**A crystal with the target density among crystals of space group I-4**

Which of these 13 crystals of space group I-4 has a density of 8.04 g/cm³, within 0.20 g/cm³? I answered this with LDA calculations in VASP 6.6.1, one candidate after another.

The candidates and their mean atomic masses, which are already known:

| candidate | mean atomic mass (u) |
|---|---|
| BeSO4 | 17.5 |
| Hf5SiN8 | 73.8 |
| BeSeO4 | 25.3 |
| AgAuHgSiS4 | 82.7 |
| BAsO4 | 25.0 |
| Zr2SiGeO8 | 34.3 |
| MgGeSn2N4 | 48.8 |
| HfHg2Se4 | 127.9 |
| AlCu2BSe4 | 60.1 |
| ZnAu2SiSe4 | 100.4 |
| BeTeO4 | 33.4 |
| AlGaAg2Te4 | 102.9 |
| Cu2HgSnSe4 | 95.3 |

Earlier results for crystals of space group I-4 show that those with a higher mean atomic mass mostly have a higher density. I use this to guide the choice. The first run, on ZnAu2SiSe4, gives 7.32 g/cm³. That is too low, so I take a crystal with a higher mean atomic mass: AlGaAg2Te4, with 102.9 u. It gives 5.88 g/cm³. The result for AlGaAg2Te4 moved away from the target, against the rule of thumb, so the mean atomic mass is not all that counts. I continue the search. To bring the value up I go to a higher mean atomic mass: HfHg2Se4 at 127.9 u gives 7.91 g/cm³. So this is the one, found after three runs.